Biaxial strain in the (001) plane as a means to set the volume per atom of La2Ga5In5Ni (I-4m2)

The question is at which biaxial strain in the (001) plane the volume per atom of La2Ga5In5Ni (I-4m2) reaches 23.4 Å³, within 0.1 Å³. Calculations with PBE in the unnamed plane-wave code answer it. Values can be obtained at -1.6, -0.8, 0, +0.8 and +1.6 %, but not in between.

Starting at 0 %, the value is 23.8 Å³. The result so far is too high. Since stretching a crystal usually gives it more volume, the next setting is -1.6 %. It gives 23.4 Å³. This meets the target of 23.4 Å³ within the tolerance. The search is complete.